### A search of films that contain aluminium for a prescribed ionisation energy

Calculations with LAK in VASP are used to find, among 11 films that contain aluminium, one with an ionisation energy of 5.70 eV within 0.04 eV. Each calculation treats a single candidate. All calculations use structures relaxed beforehand with PBE. From earlier calculations, the band gap of the candidates is as follows.

```
candidate            crystal structure                    film  band gap (eV)
AlGaO3(100)                       C2/m                   5.9 Å           3.73
AlB2N3(100)                       Imm2                   5.5 Å           3.18
AlAs(110)                  zinc blende                  10.1 Å           1.40
Al3Ga3Bi2SbAs3(010)                 Cm                  19.2 Å           0.61
AlGaInP3(010)                       Cm                   6.0 Å           1.10
Al2GaSb2As(11-20)                 P3m1                   6.4 Å           0.47
GaAlP2(11-20)                      R3m                   9.7 Å           1.68
AlBAs2(11-20)                        –  9 Å, As at the surface           0.85
Al2PN(11-20)                      P3m1                   8.7 Å           1.78
Al5B5As8P2(11-20)                    –   9 Å, P at the surface           0.82
Al3PN2(100)                       Imm2                  10.0 Å           2.40
```

Among films that contain aluminium, a larger band gap has mostly gone with a higher ionisation energy in earlier results, and the choice is made accordingly.

The first calculation, for GaAlP2(11-20), yields an ionisation energy of 5.96 eV.

Since the value is too high, the search moves to a smaller band gap and takes AlAs(110) (1.40 eV), which yields 5.67 eV.

The crystal sought has thereby been found, after two runs in total.